**The share of Sb replaced by Sn at which Ga3InSb4 (Amm2) reaches a target lattice parameter c**

At which share of Sb replaced by Sn does the lattice parameter c of Ga3InSb4 (Amm2) come to 12.71 Å? We accept results within 0.01 Å. The calculations use PET-OMAD-S in UPET. Only the following settings are possible for the runs: 0, 6.25, 12.5 and 25 %.

The first run is at 6.25 %. It gives 12.48 Å. The result is too low. One run is not enough to show the direction. So we also run at 25 %, which gives 12.71 Å. This is within the tolerance, and the search is finished.